For WMoS4 (single layer), I searched for the strain along a shortest lattice vector under uniaxial stress that gives an electron affinity of 4.24 eV within 0.01 eV, using PBEsol in the unnamed plane-wave code. Only 0, +0.8, +1.6 and +3.2 % can be run, and nothing in between.

A first run at 0 % yields 4.04 eV. Result of the first run is too low, and it was taken at the outermost setting. The search therefore continues on the only side left, with +0.8 %, giving 4.09 eV. A straight-line estimate through the last two runs gives about +3.20 %. Running the nearest setting, +3.2 %, yields 4.24 eV. That is within the tolerance of the target, so the search stops here after three runs.